We have been working through 12 films that contain iron to find one with a net spin moment per atom of 1.12 μB, within 0.06 μB, by calculating the net spin moment per atom of each candidate in turn with r2SCAN in the unnamed code. Before these calculations, the crystal structures had been relaxed with PBEsol.

The density of states near the Fermi level of each candidate is known from earlier calculations and is listed in the table below.

| candidate | crystal structure | film | DOS within 0.2 eV of the Fermi level (states/eV per atom) |
|---|---|---|---|
| Mn5Fe3Os2B10(100) | – | 7 Å, Os at the surface | 0.463 |
| MnFe2(10-10) | P-3m1 | 6.8 Å | 0.828 |
| Fe6SiSn(0001) | – | 8 Å, Si at the surface | 0.859 |
| Fe5CoNi2(010) | Cmm2 | 9.6 Å | 0.696 |
| Mn2Fe3Co4Ni6(100) | – | 11 Å, Mn at the surface | 0.723 |
| FeNiCu(11-20) | P3m1 | 6.2 Å | 0.692 |
| MnFe5(100) | P2/m | 9.6 Å | 0.735 |
| FeNiB(010) | Ima2 | 10.0 Å | 0.460 |
| LiFeO2(11-20) | R-3m | 8.4 Å | 0.419 |
| FeCoNi(010) | – | 9 Å, Fe at the surface | 0.890 |
| FeCo2Ni3(110) | P4mm | 6.9 Å | 0.929 |
| Fe3Sn(0001) | P6_3/mmc | 4.3 Å | 0.804 |

The selection was guided by the trend seen earlier for films that contain iron, in which a higher density of states near the Fermi level mostly comes with a larger net spin moment per atom.

1. The first candidate was Fe5CoNi2(010), whose net spin moment per atom came out as 2.15 μB.
2. That was higher than wanted, so the search continued with LiFeO2(11-20), which has a lower density of states near the Fermi level at 0.419 states/eV per atom. Its result was 1.10 μB.

That matches the target of 1.12 μB, and the search was complete.